The target is a mean nearest-neighbour distance of 2.2229 Å for GaIn3AsN3 (P3m1), with a tolerance of 0.0009 Å. The setting varied is the biaxial strain in the (11-20) plane. Each run uses PBE in VASP 6.6.1. Runs were possible only at the settings -1, 0, +1 and +2 %.

We begin at 0 %. The result is 2.2181 Å. The value obtained so far is too low. Since stretching a crystal usually moves its atoms apart, the search moves to +2 %. This run gives 2.2249 Å. A straight line through the last two runs reaches the target at about +1.4 %. The nearest available setting is +1 %. It gives 2.2206 Å. Between +1 % and +2 % there is no further setting to try. The target of 2.2229 Å falls between their results, yet neither is close enough. Of the two, +2 % comes closest with 2.2249 Å. A straight line through both results crosses the target at roughly +1.5 %.